We want to find the biaxial strain in the (001) plane at which B2SbAs (P-4m2) attains a Debye temperature of 551.9 K, to within 1.0 K. This is done with a series of calculations using PBEsol in Quantum ESPRESSO. The settings available for the runs are limited to 0, +1.2, +2.4 and +3.6 %.

The search opens with a run at +3.6 %, and the result is 529.4 K. An extreme setting was used for the first run, and the value it produced is too low. This leaves settings on one side only, and the natural next step is +2.4 %. That run gives 538.1 K. The linear estimate based on the two most recent runs is about +0.5 %. Since 0 % is the nearest setting available, we calculate there and find 551.9 K. This lies within the tolerance of the target, so the search ends here.